Determination of the biaxial strain in the (0001) plane at which Ga5InSbAs5 (P3m1) attains a specified mean nearest-neighbour distance

For Ga5InSbAs5 (P3m1), the biaxial strain in the (0001) plane is to be found at which the mean nearest-neighbour distance equals 2.4629 Å within 0.0006 Å. Runs are made with PET-MAD-S 1.6+D3(BJ) in UPET 0.3.1. Runs are limited to the following settings: -1, 0, +1 and +2 %.

The first run, at +2 %, gives 2.4675 Å.

A value that is too high has been obtained up to this point. Given that stretching a crystal usually moves its atoms apart, the next run is made at 0 %. The result is 2.4615 Å.

The target lies between the results at 0 % and +2 %, so +1 % is tried next. It gives 2.4645 Å.

A setting that meets the tolerance is not found. The target, 2.4629 Å, is bracketed by the results for the neighbouring settings 0 % and +1 %. The closer of these is 0 %, which gives 2.4615 Å. An estimate of about +0.5 % for the setting that would reach the target is obtained by linear interpolation.